At which biaxial strain in the (001) plane does the volume per atom of Pt4SiGe3 (Pm) come to 18.25 Å³, within 0.03 Å³? We find out with PET-OMat-S in UPET. We restrict the search to the settings we can compute, which are -3.6, -2.4, -1.2 and 0 %.

We begin with 0 %. This gives 18.43 Å³.

Here stretching a crystal usually gives it more volume. Our result is too high, so -2.4 % is the sensible next step. It yields 18.18 Å³.

A straight line through the last two runs reaches the target at about -1.7 %. The nearest available setting is -1.2 %. It gives 18.31 Å³.

The search ends without a match. Results for -2.4 % and -1.2 % bracket the target of 18.25 Å³, but both miss the tolerance. We report -1.2 % as the closest, at 18.31 Å³. Linear interpolation puts the target near -1.8 %.

Here are all the runs in order.

| strain (%) | volume per atom (Å³) |
|---|---|
| 0 | 18.43 |
| -2.4 | 18.18 |
| -1.2 | 18.31 |